The question is which of 12 crystals of space group P4mm has a maximum atomic spin moment of 2.732 μB, within 0.100 μB. I calculate the maximum atomic spin moment for one candidate at a time with LDA (VWN) in FLEUR. I took the crystal structures from a previous relaxation with PBE. Before starting, I collect the known density of states near the Fermi level of each candidate from earlier calculations in a table.

```
candidate	DOS within 0.2 eV of the Fermi level (states/eV per atom)
TiNbCoRu	1.086
TiCoRuW	0.875
FePdRh2	1.502
Co2CuPd	0.931
CoNiSiGe	0.619
Co2Cu4PdPt	0.777
MnCo2Pd	0.823
Co2NiCu4Pt	0.777
FeCoSiGe	0.708
FeCo2Pd	0.910
TiTaCoRu	1.084
CoRuSiGe	0.678
```

In earlier results for crystals of space group P4mm, the ones with a higher density of states near the Fermi level have mostly shown a larger maximum atomic spin moment. This guides which candidate I try next.

The first candidate is FeCoSiGe, which gives 0.000 μB. The value is below the target. I move to TiNbCoRu, whose density of states near the Fermi level is higher (1.086 states/eV per atom), and obtain 0.878 μB. Since the result falls short of the target, I choose FePdRh2, with a higher density of states near the Fermi level of 1.502 states/eV per atom. It yields 2.798 μB. That matches the target of 2.732 μB within the tolerance, and I stop after three runs.